My aim was to find the biaxial strain in its plane for which the ionisation energy of AsI3 (single layer) comes to 6.52 eV with an accuracy of 0.01 eV. I did this with HSE06@PBE in GPAW. All structures were taken from an earlier relaxation with PBEsol. My calculations are limited to the settings 0, +0.5, +1 and +2 %.

My first run, at 0 %, gave 6.49 eV.

The starting setting was already at the limit of the range, and the value was too low, so only one direction was left to search. The run with +0.5 % gave 6.52 eV.

The result is within the tolerance, which ended the search after two runs.